Among 12 crystals that contain phosphorus, the aim is a band gap of 0.77 eV within 0.04 eV. Candidates are calculated one after another with PBE in GPAW. Earlier calculations give the following values of mean nearest-neighbour distance for the candidates.

```
candidate        mean nearest-neighbour distance (Å)
CsPH2O4 (P2_1)                                1.4791
NaSbP2 (Fd-3m)                                3.0460
NbPS (Immm)                                   2.4777
Sr2CdP2 (Ibam)                                2.8418
AlGa5As4P2 (R3)                               2.4402
SrInP (P-6m2)                                 2.9601
RuP2 (Pnnm)                                   2.2881
Ta3NbP4 (C2)                                  2.5349
B4SbP3 (P-43m)                                2.0296
AlP (Pa-3)                                    2.3367
Al2PBr (R-3m)                                 2.6566
Ta4Nb4P3C5 (Cm)                               2.3019
```

Since earlier results for crystals that contain phosphorus show a smaller band gap mostly where the mean nearest-neighbour distance is larger, the candidates are chosen with this in mind.

The search begins with Ta3NbP4, which gives 0.00 eV.

With the value below the target, RuP2 is tried next for its smaller mean nearest-neighbour distance of 2.2881 Å. The result is 0.48 eV.

A straight line through the last two results puts the target at a mean nearest-neighbour distance of about 2.1390 Å. Of the candidates left, B4SbP3 comes nearest (2.0296 Å), and it gives 0.94 eV.

For a target of 0.77 eV, the expected mean nearest-neighbour distance range is 2.0296 Å to 2.2881 Å, given the results so far and the rule that steered the search. Among the candidates not yet tried, none lies in it. The closest computed value is 0.94 eV, belonging to B4SbP3.